At which share of S replaced by Se does the longitudinal speed of sound of BaS (rock salt) reach 4.217 km/s, within 0.030 km/s? Calculations with PET-OMat-S in UPET 0.3.1 answer this. Calculations can be done at 0, 25, 50, 75 and 100 % and at no other setting.

The first run, at 25 %, gives 4.041 km/s.
The result falls short of the target, and a single run gives no direction. A second run at 50 % yields 3.852 km/s.
A straight line through the last two runs reaches the target at about 2 %. The nearest setting available is 0 %, which gives 4.200 km/s.
The result lies close enough to 4.217 km/s, so the search stops after three runs.